Among 13 sheets that contain arsenic, one with a band gap of 4.9 eV to within 0.2 eV is sought. Each candidate in turn is calculated with r2SCAN+D3(BJ) in VASP 6.6.1.

Previous calculations provide the mean nearest-neighbour distance for all candidates.

```
candidate          form  mean nearest-neighbour distance (Å)
B2AsN      single layer                                1.593
SbAsI3Cl3      2 layers                                2.501
In2BiAs        3 layers                                2.858
As2S3      single layer                                2.264
AsPTe3         3 layers                                2.645
AsPO4      single layer                                1.575
As2Se3     single layer                                2.470
WAsBr      single layer                                2.580
As2Te3     single layer                                2.698
SbAsO4     single layer                                1.745
BAs        single layer                                1.943
SbAsI6     single layer                                2.897
TiZnAs2S8      2 layers                                2.197
```

For sheets that contain arsenic, previous results indicate that the band gap is mostly smaller where the mean nearest-neighbour distance is larger. The search uses this to select candidates.

The calculation for the first candidate, SbAsI6, yields 2.3 eV. Too low a result calls for a smaller mean nearest-neighbour distance. The choice falls on TiZnAs2S8, whose mean nearest-neighbour distance is 2.197 Å, and it gives 0.6 eV. The value for TiZnAs2S8 departs from the target, which the rule of thumb did not predict. The mean nearest-neighbour distance is thus not all that counts, and the search proceeds. Since the value is too low, B2AsN is chosen next for its smaller mean nearest-neighbour distance of 1.593 Å. It yields 1.5 eV. To raise the value, a crystal with a smaller mean nearest-neighbour distance is needed. AsPO4, with 1.575 Å, gives 5.0 eV. The value matches 4.9 eV within the tolerance, so this is the crystal sought.